Here we search among 11 crystals with the rutile structure for one with a mean nearest-neighbour distance of 2.0875 Å, within 0.0100 Å. Each candidate is calculated in turn with SevenNet-0 in SevenNet 0.13.0.

The table below lists the known mean atomic mass of each candidate.

\begin{tabular}{lr}
\hline
candidate & mean atomic mass (u) \\
\hline
PbO2 & 79.7 \\
PbCl2 & 92.7 \\
Ti2N & 36.6 \\
MnO2 & 29.0 \\
MgF2 & 20.8 \\
ZrO2 & 41.1 \\
SnO2 & 50.2 \\
HfO2 & 70.2 \\
RuO2 & 44.4 \\
SbO2 & 51.3 \\
VO2 & 27.6 \\
\hline
\end{tabular}

Among crystals with the rutile structure, a higher mean atomic mass has mostly gone together with a larger mean nearest-neighbour distance in earlier results. This helps us decide which candidate to try.

We start with MnO2, which gives 1.9164 Å. To bring the result up, we choose RuO2, whose mean atomic mass is higher at 44.4 u. The calculation gives 1.9640 Å. Going by a linear estimate through the last two results, the target lies at a mean atomic mass near 84.4 u. Among the remaining crystals, PbO2 is closest with 79.7 u, and it gives 2.2027 Å. A linear estimate from the last two results places the target near a mean atomic mass of 62.7 u. The closest remaining candidate is HfO2, at 70.2 u, which gives 2.0970 Å. Its value matches the target of 2.0875 Å within the tolerance, so this is the crystal the search was meant to find.